## Choosing the strain along [100] under uniaxial stress for a wanted transverse strain of NaTiSi2O6 (C2/c)

Target: a transverse strain of 0.49 % for NaTiSi2O6 (C2/c), within 0.04 %. The strain along [100] under uniaxial stress is varied in MACE-MPA-0 runs with MACE. Settings are limited to -1.5, -0.75, +0.75 and +1.5 %.

First run at +0.75 %: -0.21 %.

The current result is too low. This points to -1.5 %, because a crystal that is stretched in one direction usually shrinks across it, and the run at -1.5 % gives 0.48 %. With this result inside the tolerance, the search is complete.